Which of 10 films that contain sulfur has an ionisation energy of 6.09 eV, within 0.06 eV? Candidates are calculated one at a time with HSE06 using the unnamed code. The crystal structures were relaxed with r2SCAN before these calculations. For reference, the table gives the band gap of all candidates. The numbers are from earlier calculations.

```
candidate,crystal structure,film,band gap (eV)
CsCrS2(11-20),R-3m,7.3 Å,1.553
InBiS2(010),P2_1/m,11.1 Å,0.903
Ga4CdBi4S(010),R3m,6.6 Å,0.692
Hg3TeS2(11-20),P3m1,8.8 Å,1.434
ZnHg2TeS2(100),Imm2,8.6 Å,2.035
In4CdSb4S(11-20),R3m,9.1 Å,1.471
Ag2S3(100),Fdd2,6.0 Å,1.775
In3BiS6(010),P2_1/m,3.9 Å,2.845
Cu2GeS3(100),Imm2,9.4 Å,1.004
BaTiAg2S4(010),I222,10.5 Å,1.746
```

The choice of candidate relies on earlier results for films that contain sulfur. In those results, the ionisation energy is mostly higher where the band gap is larger. Candidate one is In3BiS6(010). Its calculated ionisation energy is 6.77 eV. The value is too high. The next crystal, ZnHg2TeS2(100), has a smaller band gap of 2.035 eV. The result is 6.08 eV. This crystal is the one that was searched for.